We look for a crystal with a Debye temperature of 166.5 K, allowing 8.0 K. There are 11 candidates, all crystals that contain sulfur. The calculations use MACE-MPA-0 in MACE, one candidate at a time.

Earlier calculations give the volume per atom of each candidate. The table lists them.

| candidate | volume per atom (Å³) |
|---|---|
| Zn2Cd2HgS5 (R3m) | 23.947 |
| Sc2B2S5O (C2) | 17.197 |
| K4SeS4 (P-43m) | 31.819 |
| Mg3HgSeS3 (P3m1) | 25.222 |
| ZnS (zinc blende) | 20.209 |
| SiGeS3O (P1) | 22.357 |
| CeS (rock salt) | 23.114 |
| ZrP2S6 (Fdd2) | 28.451 |
| CuSiAsS (R3m) | 19.432 |
| Li2ScSbS4 (C2/m) | 19.407 |
| HgS (zinc blende) | 27.137 |

We choose by volume per atom. For crystals that contain sulfur, a larger volume per atom has mostly gone with a lower Debye temperature. First candidate: ZnS. Result: 340.1 K. The result is above the target. We pick a crystal with a larger volume per atom. This is ZrP2S6, at 28.451 Å³. It gives 134.5 K. Linear estimate for the volume per atom: about 27.168 Å³. Nearest remaining candidate: HgS, with 27.137 Å³. Result: 162.7 K. The search ends with HgS. Its value of 162.7 K meets the target.